Setting the volume per atom of GaIn3Se3S (P3m1) through the biaxial strain in the (0001) plane

At which biaxial strain in the (0001) plane does the volume per atom of GaIn3Se3S (P3m1) reach 28.117 Å³, within 0.080 Å³? PET-MAD-S 1.6+D3(BJ) calculations in UPET answer this. Calculations are available only at the following settings: -2, -1, 0, +1 and +2 %.

The first run, at -1 %, gives 26.963 Å³. The result is too low, and because stretching a crystal usually gives it more volume, the next setting is +1 %. It yields 27.733 Å³. A straight line through the last two runs reaches the target at about +2.0 %. The nearest available setting, +2 %, gives 28.116 Å³. The result meets the target of 28.117 Å³ within the tolerance, so no further run is needed. The search took three runs.